A crystal of required effective electron mass, sought among crystals with the antifluorite structure

Which of 9 crystals with the antifluorite structure has an effective electron mass of 0.38 mₑ, within 0.01 mₑ? The effective electron mass is calculated for one candidate at a time with r2SCAN in VASP. For each candidate, the band gap has already been calculated. The values are as follows.

```
candidate	band gap (eV)
Rb2S	2.362
Be2C	1.523
Na2Se	2.689
Li2Se	3.477
Li2O	5.730
K2S	2.755
Rb2Se	2.201
K2Se	2.542
Li2Te	2.913
```

In earlier results for crystals with the antifluorite structure, those with a larger band gap have mostly shown a larger effective electron mass. The search makes use of this. For Rb2S, the first candidate, the effective electron mass comes out at 0.36 mₑ. The value lies below the target, so Na2Se, whose band gap of 2.689 eV is larger, is calculated next, giving 0.26 mₑ. Contrary to the rule of thumb, Na2Se lies further from the target, which shows that the band gap is not all that counts. With the result below the target, Li2O follows, having a band gap of 5.730 eV, which is larger. Its result is 0.51 mₑ. With the result above the target, Li2Se follows, having a band gap of 3.477 eV, which is smaller. Its result is 0.38 mₑ. This crystal meets the target within the tolerance and is the one sought, found after four runs.